**Dependence of the mean nearest-neighbour distance of Al2O3 (R-3c) on thickness of a film with (0001) faces**

The question addressed is at which thickness of a film with (0001) faces the mean nearest-neighbour distance of Al2O3 (R-3c) comes to 1.827 Å, within 0.002 Å. It is answered with PBE calculations in CP2K. Runs are restricted to 6.5, 8.7, 10.8 and 13 Å.

The first run, at 6.5 Å, gives 1.791 Å. The first run was made at one end of the available settings, and its value was too low. Only settings on one side remain, so 8.7 Å was run next. It gave 1.806 Å.

As the last step fell short, the search continues in the same direction at 10.8 Å, where 1.818 Å is found. The direction of the last step was correct, though not sufficient. At 13 Å, further along, 1.827 Å is obtained. The tolerance is met, and the search is concluded after four runs.